## Tuning PtSnSe2S2 (Pm) to a set volume per atom through the pressure

The volume per atom of PtSnSe2S2 (Pm) depends on the pressure. Which pressure gives 20.304 Å³, within 0.100 Å³? PBE+D3(BJ) calculations in VASP 6.6.1 are used to find out. Runs are available only at 0, 2, 4 and 8 GPa.

The search starts at 0 GPa. The result is 21.257 Å³. The value is too high, and pressure lowers the volume per atom. So 2 GPa comes next. It gives 20.259 Å³. That is close enough to 20.304 Å³. Search done after two runs.